Which of 11 films with (010) faces has an ionisation energy of 5.66 eV, to within 0.08 eV? We calculate the ionisation energy for one candidate at a time, using WC in SIESTA. The crystal structures used here had been relaxed beforehand with another method, PBE. We start from what earlier calculations have already established, namely the band gap of each candidate, given in the table that follows.

| candidate | crystal structure | film | band gap (eV) |
|---|---|---|---|
| Ga3AlN4(010) | Cm | 8.0 Å | 1.86 |
| Si2Sn(010) | Imm2 | 18.6 Å, H-capped | 0.44 |
| Ge2SnTe2S(010) | Cm | 4.2 Å | 1.02 |
| K2SiPbTe4(010) | C2/m | 4.2 Å | 1.75 |
| La2YSc3In3N9(010) | – | 7 Å, La at the surface | 1.10 |
| SiGeO4(010) | Pc | 14.3 Å | 2.89 |
| Al2Ga2AsP3(010) | Cm | 3.9 Å | 2.00 |
| NaCuO2(010) | C2/m | 6.9 Å | 0.42 |
| YScInN3(010) | – | 7 Å, Y at the surface | 1.14 |
| YSc3Al2In3N9(010) | – | 7 Å, Al at the surface | 0.75 |
| SiGe5(010) | Imm2 | 6.1 Å, H-capped | 1.30 |

Earlier results for films with (010) faces show that those with a larger band gap mostly have a higher ionisation energy, and we use this to guide the choice among the candidates. For YScInN3(010), our first candidate, the result is 3.82 eV. That falls short, so we pick a candidate with a larger band gap, namely Al2Ga2AsP3(010) (2.00 eV), which yields 5.65 eV. The result meets the condition, so this is the crystal sought, found after two runs.